Using PBEsol in VASP 6.6.1, we look for the biaxial strain in the (110) plane at which SrF2 (fluorite) reaches a maximum zone-centre phonon frequency without LO shift of 281.49 cm⁻¹, allowing 0.80 cm⁻¹ either way. The available settings are -1.2, 0, +1.2 and +2.4 %, and no others can be run.

The first result, at 0 %, is 286.56 cm⁻¹.

That is too high, and from one run we cannot tell which way to go, so the second run is at +2.4 %. It gives 281.56 cm⁻¹. The target of 281.49 cm⁻¹ is met within the tolerance, and the search ends here.